Which share of Mg replaced by Cd brings MgAg (CsCl type) to the wanted density?

This report tracks a search: we vary the share of Mg replaced by Cd for MgAg (CsCl type) until its density reaches 8.81 g/cm³ within 0.20 g/cm³, calculating with PET-OMAD-S in UPET. At present the workflow accepts just the settings 0, 25, 50, 75 and 100 %.

We begin with a run at 50 %, which gives 8.19 g/cm³.

Since the value is too low and one point gives no direction, we make a second run at 25 %. It yields 7.21 g/cm³.

Drawing a straight line through the last two results, we expect the target at about 66 %. The closest setting we can use is 75 %, which gives 9.15 g/cm³.

No setting meets the tolerance. The neighbouring settings 50 % and 75 % bracket 8.81 g/cm³, and 75 % comes closest with 9.15 g/cm³. Interpolating linearly between them puts the target at about 66 %.

For reference, the table below gives each run described so far, in the order of execution.

| share replaced (%) | density (g/cm³) |
|---|---|
| 50 | 8.19 |
| 25 | 7.21 |
| 75 | 9.15 |